We now ask at which pressure the minimum optical phonon frequency of MgGeAs2 (I-42d) reaches 58.00 cm⁻¹, to within 0.80 cm⁻¹, and we answer this with calculations using PBEsol in the unnamed code. The only settings at which we can run the calculation are 0, 1.5, 3 and 4.5 GPa.

We begin at 0 GPa, where the calculation yields 62.80 cm⁻¹. The first run was made at one end of the range of settings, and its value came out too high. Only settings on one side of it are left to try, so we turn next to 3 GPa, which gives 52.59 cm⁻¹. The straight line through the two most recent runs crosses the target at about 1.4 GPa. Taking the closest available setting, 1.5 GPa, we find 57.87 cm⁻¹. This meets the target of 58.00 cm⁻¹ within the tolerance, which brings the search to an end.